We look for the share of O replaced by Se at which CaO (rock salt) has a longitudinal speed of sound of 6.882 km/s, within 0.200 km/s. The runs use LDA in Quantum ESPRESSO 7.5. The set of settings for which results can be obtained is limited to 0, 25, 75 and 100 %.

At 75 %, the first run yields 5.557 km/s. Too low. To find the direction, a second run follows at 25 %, with the result 6.933 km/s. This meets the target 6.882 km/s within the tolerance. The search ends, having taken two runs. Interpolation between the runs gives about 26.9 % for exactly 6.882 km/s.